Screening crystals of two elements for a target longitudinal speed of sound

Among 11 crystals of two elements, a crystal is sought whose longitudinal speed of sound lies within 0.2 km/s of 2.6 km/s. The longitudinal speed of sound is obtained candidate by candidate from r2SCAN+rVV10 calculations in VASP.

For all candidates the mean atomic mass is available in advance. The values are as follows.

```
candidate,mean atomic mass (u)
Si7Pb (I-42m),50.47
BP (wurtzite),20.89
ZnO (rock salt),40.69
PdBi2 (I4/mmm),174.79
InN (zinc blende),64.41
TaSi2 (P6_222),79.04
InAs (wurtzite),94.87
ZrIn3 (Cu3Au type),108.92
TiNi3 (Cu3Au type),55.99
MoSi2 (P6_222),50.71
InSb (wurtzite),118.29
```

Earlier results for crystals of two elements show that those with a higher mean atomic mass mostly have a lower longitudinal speed of sound, and this guides the choice of candidates.

The first candidate is InSb, whose longitudinal speed of sound comes out as 3.6 km/s.

Since the value exceeds the target, the next candidate was chosen with a higher mean atomic mass. This is PdBi2, at 174.79 u, and the result was 2.6 km/s.

As this agrees with the target of 2.6 km/s, the crystal in question is the one sought, found after two runs.